### Screening crystals of two elements by maximum zone-centre phonon frequency without LO shift

The question for this part of the work was which of 9 crystals of two elements reaches a maximum zone-centre phonon frequency without LO shift of 337.2 cm⁻¹, within 7.0 cm⁻¹. We answered it with vdW-DF3-opt2 calculations in Quantum ESPRESSO 7.5, one candidate after another. The following table lists the candidates together with their mean atomic mass, known in advance.

```
candidate,mean atomic mass (u)
VGa (Cmcm),60.3
AlB2 (P6/mmm),16.2
La4O (Pm-3m),114.3
AlRu (CsCl type),64.0
AlNi (CsCl type),42.8
TaAl3 (I4/mmm),65.5
SiSe2 (CdI2 type),62.0
NiPt (CsCl type),126.9
ZnS (wurtzite),48.7
```

Earlier results for crystals of two elements show that those with a higher mean atomic mass mostly have a lower maximum zone-centre phonon frequency without LO shift, and this was used to guide the choice of candidates. The first candidate was VGa, whose maximum zone-centre phonon frequency without LO shift came out as 312.0 cm⁻¹. That was lower than wanted, so the search continued with ZnS, which has a lower mean atomic mass at 48.7 u. Its result was 332.9 cm⁻¹. That matches the target of 337.2 cm⁻¹, and the search was complete.